### Finding the biaxial strain in the (0001) plane that gives CsTaS3 (P6_3mc) a target mean nearest-neighbour distance

Calculations with r2SCAN in VASP 6.6.1 are used to find out at which biaxial strain in the (0001) plane the mean nearest-neighbour distance of CsTaS3 (P6_3mc) equals 2.601 Å, to within 0.002 Å. Only the settings -2, -1, 0, +1 and +2 % can be computed.

The first run, at 0 %, gives 2.593 Å. A result that is too low can be corrected with a known relation, namely that stretching a crystal usually moves its atoms apart. Following it, the search continues at +2 %, which gives 2.609 Å. A straight line through the last two runs reaches the target at about +1.0 %. The nearest available setting is +1 %, which gives 2.601 Å. This result is within the tolerance, so the search ends here.

The table below lists every run described above, in the order in which it was made.

```
strain (%)  mean nearest-neighbour distance (Å)
0                                         2.593
2                                         2.609
1                                         2.601
```